## Finding the share of C replaced by B that gives VWC2 (Pmm2) the wanted density of states near the Fermi level

For VWC2 (Pmm2), we look for the share of C replaced by B at which the density of states near the Fermi level comes to 0.74 states/eV per atom, allowing 0.02 states/eV per atom either way. We use PBE in VASP for each calculation. For this question, the runs are limited to 0, 6.25, 12.5 and 25 %. Other settings cannot be computed here.

Our first run is at 6.25 %. It gives 0.67 states/eV per atom. Too low. To see which way the value moves, we need a second run, this time at 25 %. It gives 0.79 states/eV per atom.

With a straight line through the two latest results, we expect the target near 17.2 %. The nearest setting we have is 12.5 %, and there we get 0.71 states/eV per atom. Neither 12.5 % nor 25 % gets within the tolerance, even though the target of 0.74 states/eV per atom lies between their results and no setting lies between them. We take 12.5 % as the closest, with 0.71 states/eV per atom. For a rough idea, a straight line between the two results meets the target at about 17.2 %.